Crystals that contain molybdenum: selection by density of states near the Fermi level

The density of states near the Fermi level of 12 crystals that contain molybdenum is calculated one by one with HSE06 (unnamed code) until one reaches 0.68 states/eV per atom within 0.02 states/eV per atom. Relaxation was done separately, with r2SCAN.

Known mean atomic mass for all candidates:

| candidate | mean atomic mass (u) |
|---|---|
| Mo2Si3Ge (Amm2) | 58.1 |
| NiPtMo2 (Pmm2) | 111.4 |
| Ti3Cu2Mo (P4/mmm) | 61.1 |
| Hf2TiMoN2 (Amm2) | 88.1 |
| Mo2N (P-31m) | 68.6 |
| TaNb4Mo5 (P4/mmm) | 103.2 |
| TaCo2Mo (Cmmm) | 98.7 |
| Ti2MoGe2 (P4/mbm) | 67.4 |
| TaMoO4 (Cmmm) | 56.8 |
| Ta2WMoN4 (Pmm2) | 87.2 |
| VMo2SiC4 (P3m1) | 39.9 |
| TaPt2Mo5 (P-4m2) | 131.4 |

Previous results for crystals that contain molybdenum: higher mean atomic mass, mostly higher density of states near the Fermi level. Used to order the candidates.

1. NiPtMo2 first. Result 0.53 states/eV per atom.
2. Below target, so higher mean atomic mass next: TaPt2Mo5, mean atomic mass 131.4 u, gives 0.69 states/eV per atom.

This is the crystal sought. Search closed.